At which biaxial strain in the (001) plane does WO3 (P-42_1m) reach a mean nearest-neighbour distance of 1.8083 Å, within 0.0008 Å? We determine this by PET-OMAD-S calculations with UPET. Each run must use one of the settings -1.2, 0, +1.2 and +2.4 %. Other settings are not available.

The starting point is 0 %, with a result of 1.8033 Å. Known from physics: stretching a crystal usually moves its atoms apart. With the current value too low, the search moves to +1.2 % and obtains 1.8080 Å. The target is reached within the tolerance after two runs, and the search is complete.